The question is which of 11 crystals of space group Pm that contain selenium has a minimum direct gap of 0.443 eV, within 0.050 eV. I calculated the minimum direct gap one candidate at a time with LDA in CP2K.

Earlier calculations give the mean nearest-neighbour distance of each candidate, listed in the table below.

| candidate | mean nearest-neighbour distance (Å) |
|---|---|
| Ga4TeSeS2 | 2.36 |
| In4SeS3 | 2.53 |
| In8Se7S | 2.61 |
| Zn4Te3Se | 2.52 |
| Cd4Te3Se | 2.71 |
| Al4TeSeS2 | 2.35 |
| Pb6Te2Se3S | 3.00 |
| In4TeSeS2 | 2.59 |
| Sc2Sb2Te3Se3 | 2.82 |
| In4Te2SeS | 2.64 |
| Bi3SbTe3Se3 | 2.90 |

Earlier results for crystals of space group Pm that contain selenium suggest that the minimum direct gap is mostly smaller when the mean nearest-neighbour distance is larger. That guided my choice.

1. The first run, on In4SeS3, gives 1.253 eV.
2. This is too high, so a crystal with a larger mean nearest-neighbour distance is next: Sc2Sb2Te3Se3, with 2.82 Å. It gives 0.446 eV.

So this crystal is the answer, after two runs.